The question is which of 13 crystals that contain niobium has a density of states near the Fermi level of 0.408 states/eV per atom within 0.020 states/eV per atom. To answer it, we calculate the density of states near the Fermi level with RPBE in VASP, taking the candidates one by one.

The table below gives the volume per atom of every candidate, taken from earlier calculations.

| candidate | structure | volume per atom (Å³) |
|---|---|---|
| Ti2NbAl5 | P4/mmm | 16.479 |
| TaNbC | P3m1 | 14.336 |
| NbC | rock salt | 11.400 |
| NbP | Cmcm | 15.599 |
| NbO2 | P4_2/mnm | 12.173 |
| NbN | zinc blende | 13.689 |
| NbAl2 | P6_222 | 17.340 |
| Nb2W2CN | P4mm | 13.025 |
| NbGe2Sb | R3m | 21.660 |
| NbB | Cmcm | 11.605 |
| Hf2TiNbN4 | I-4m2 | 11.253 |
| Nb4Si2CN | P-3m1 | 14.216 |
| TaNbN2 | Pmm2 | 11.188 |

Among crystals that contain niobium, a larger volume per atom has mostly gone together with a higher density of states near the Fermi level in earlier results. We use this trend to decide which candidate to try next.

Our first choice is NbGe2Sb, for which we obtain 0.685 states/eV per atom.

This is too high, so a crystal with a smaller volume per atom is chosen next: NbAl2, with a volume per atom of 17.340 Å³. It gives 0.812 states/eV per atom.

Contrary to the rule of thumb, NbAl2 took us further from the target, which shows that the volume per atom does not decide everything. The search goes on. As the last result is too high, we pick NbC, whose volume per atom of 11.400 Å³ is smaller, and find 0.377 states/eV per atom.

If we draw a straight line through the last two results, the target falls at a volume per atom of roughly 11.823 Å³. The closest remaining candidate is NbB, at 11.605 Å³, which yields 0.245 states/eV per atom.

The rule of thumb fails for NbB, whose result lies further from the target, and this reminds us that the volume per atom is not the only influence. We carry on with the search. As the last result is too low, we pick Nb4Si2CN, whose volume per atom of 14.216 Å³ is larger, and find 0.418 states/eV per atom.

With this result inside the tolerance, we have found the crystal we were looking for.